The question is at which biaxial strain in the (0001) plane the in-plane stress of NaLiTe2 (P6_3/mmc) comes to -0.87 GPa, within 0.08 GPa. It was answered by calculations with PBE using SIESTA 5.4.2. No settings other than -1.5, -0.75, +0.75 and +1.5 % can be used in the calculations.

At +1.5 %, the first calculation yielded 0.74 GPa.

The result up to this point was too high. This, together with the fact that more stretching needs more tensile stress, led to +0.75 % being calculated next, and 0.46 GPa was obtained.

The change was in the correct direction but insufficient. A run at -0.75 %, further along, gave -0.39 GPa.

According to a straight line through the two latest results, the target lies at about -1.60 %. At -1.5 %, the nearest possible setting, -0.87 GPa was obtained.

With this, the target was reached to within the tolerance after four runs in total.